I want to find, among 13 crystals that contain scandium, one with an effective hole mass of 1.822 mₑ within 0.060 mₑ. Each candidate is calculated separately with LDA in GPAW.

Earlier calculations give the minimum direct gap of each candidate, as listed below.

\begin{tabular}{lrr}
\hline
candidate & structure & minimum direct gap (eV) \\
\hline
ScTaO4 & P-4m2 & 2.9 \\
ScTaSn2O6 & Fm-3m & 1.8 \\
LiScBr4 & Cmmm & 1.9 \\
ScInN2 & Pmmn & 2.0 \\
Sc2GaInO6 & P-3m1 & 2.3 \\
ScInN2 & P4/mmm & 1.0 \\
Sc2AlIn3N6 & C2/m & 2.6 \\
Sc5GaN6 & P-6m2 & 1.5 \\
ScAl2InAs4 & P3m1 & 0.9 \\
ScAlGaN3 & P3m1 & 2.0 \\
Ca2ScTaO6 & P4/mmm & 1.9 \\
La2LuScO6 & P-6m2 & 3.4 \\
YScTa2O8 & P2 & 4.2 \\
\hline
\end{tabular}

Earlier results for crystals that contain scandium show that those with a larger minimum direct gap mostly have a larger effective hole mass. I use this to choose the next candidate. I begin with ScInN2 (P4/mmm) and get an effective hole mass of 0.502 mₑ. The value is too low, so the next candidate is ScTaO4, with a larger minimum direct gap of 2.9 eV. It yields 1.178 mₑ. To bring the value up I need a larger minimum direct gap, so I calculate YScTa2O8 (4.2 eV) and find 1.829 mₑ. Answer: YScTa2O8. Its value of 1.829 mₑ meets the target after three runs.